The task is to find, among 10 crystals of space group Cmmm that contain oxygen, a crystal whose density is 6.21 g/cm³ to within 0.06 g/cm³. I run PBE calculations in CP2K for one candidate after another.

The following list shows the mean atomic mass of all candidates, which is available before the search begins.

\begin{tabular}{lr}
\hline
candidate & mean atomic mass (u) \\
\hline
Zr2HfTiO8 & 44.7 \\
MoSiO4 & 31.3 \\
TaSO & 76.3 \\
ZrSiO4 & 30.6 \\
Ti2SiO & 35.0 \\
HfTi3O8 & 37.5 \\
Sr3Ti2SnO9 & 41.4 \\
Mg3HgO4 & 42.2 \\
La2YAl3O9 & 39.4 \\
V2GeO & 47.6 \\
\hline
\end{tabular}

I choose the next candidate using a trend from earlier results: in crystals of space group Cmmm that contain oxygen, a higher mean atomic mass mostly comes with a higher density. The first candidate is MoSiO4. Its density comes out as 5.45 g/cm³. That is too low, so I turn to a crystal with a higher mean atomic mass: La2YAl3O9, whose mean atomic mass is 39.4 u. It gives 6.05 g/cm³. Fitting a straight line through the two latest results, I estimate a mean atomic mass of about 41.6 u. No remaining crystal is closer than Sr3Ti2SnO9, with 41.4 u, which gives 5.32 g/cm³. Contrary to the rule of thumb, Sr3Ti2SnO9 takes the value further from the target. Evidently the mean atomic mass does not decide everything, and I continue. Since the value is too low, I choose a crystal with a higher mean atomic mass, namely V2GeO at 47.6 u. Its result is 6.18 g/cm³. This is the crystal I was looking for, so the search ends here.